### Volume per atom of SnSe2O6 (Pa-3) as a function of strain along [001] under uniaxial stress

The strain along [001] under uniaxial stress at which SnSe2O6 (Pa-3) attains a volume per atom of 15.63 Å³, within 0.01 Å³, is sought through calculations with PBEsol in VASP 6.6.1. Values exist only at -1.5, -0.75, 0, +0.75 and +1.5 %, with no intermediate settings.

Initially, at 0 %, the value is 15.57 Å³. It is known that stretching a crystal usually gives it more volume. As the value obtained so far is too low, +0.75 % is chosen next and yields 15.59 Å³. A straight line through the last two runs reaches the target at about +2.25 %, and the nearest available setting, +1.5 %, gives 15.62 Å³. This meets the target within the tolerance and concludes the search.